Using HSE06@PBE in GPAW, the electron affinity of 10 films that contain phosphorus is calculated one candidate at a time until one lies within 0.060 eV of 3.903 eV. All calculations start from structures relaxed with PBE.

The table below lists the band gap of each candidate from earlier calculations.

```
candidate       crystal structure                    film  band gap (eV)
Ga4As3P(010)                   Cm                   4.0 Å            2.3
Al4GaP5(100)                  I-4                  13.1 Å            1.5
AlGa2As2P(010)               Imm2                  12.0 Å            1.6
B2PN(11-20)                  P3m1                   4.3 Å            1.0
AlBPN(11-20)                 P3m1                   9.5 Å            2.4
Al4GaAsP4(010)                 Cm                   3.9 Å            2.9
LiPN2(110)                  I-42d                   8.1 Å            4.4
Ga2InP3(110)               Cmc2_1                   7.8 Å            2.4
Al2GaAsP2(010)               Imm2                   5.9 Å            1.0
Ga5Sb3P2(110)                   –  11 Å, P at the surface            0.6
```

Since earlier results for films that contain phosphorus mostly pair a larger band gap with a smaller electron affinity, the candidates are chosen accordingly. The search begins with Ga5Sb3P2(110). Its electron affinity is 4.389 eV. The result exceeds the target. The next candidate therefore has a larger band gap: Al4GaP5(100) (1.5 eV), which gives 4.485 eV. Al4GaP5(100) does not follow the expected trend: its result moved away from the target. Other factors besides the band gap matter, and further candidates are calculated. Being above the target, this calls for a larger band gap. AlBPN(11-20), at 2.4 eV, gives 3.121 eV. A linear estimate from the last two results places the target near a band gap of 1.9 eV. The closest remaining candidate is AlGa2As2P(010), at 1.6 eV, with 3.884 eV. This result lies within the tolerance, so this crystal is the one looked for.